Calculations with EAM in LAMMPS are used to find the biaxial strain in the (110) plane at which Au (fcc) has a volume per atom of 16.834 Å³, within 0.030 Å³. Calculations can be carried out at -1.5, 0, +1.5 and +3 % and at no other settings.

The search is started at 0 %, where 16.979 Å³ is obtained. Because stretching a crystal usually gives it more volume, and the value so far is too high, the search was moved to -1.5 %. A value of 16.825 Å³ was found.

This is within the tolerance, and the search ends after two runs. An interpolation between the runs gives about -1.41 % for exactly 16.834 Å³.